**ReMoS4 (P-6m2): determination of the pressure required for a specified lattice parameter c**

The task is to find the pressure at which the lattice parameter c of ReMoS4 (P-6m2) reaches 11.8204 Å, to within 0.0100 Å. Calculations with PBE+D3(BJ) in VASP 6.6.1 are used to answer it. For this study, calculations are possible at 0, 0.5, 1, 1.5 and 2 GPa and at no other setting.

At 0 GPa the result is 11.9348 Å. It is known that pressure usually shortens the lattice parameters. As the present value is too high, the next run uses 0.5 GPa, which returns 11.8765 Å. A straight line through the last two runs reaches the target at about 0.98 GPa. The nearest available setting is 1 GPa, which gives 11.8229 Å. This is within tolerance of the target, so the search ends after three runs.

All calculations referred to above are set out below in the order performed.

```
pressure (GPa)    c (Å)
0               11.9348
0.5             11.8765
1               11.8229
```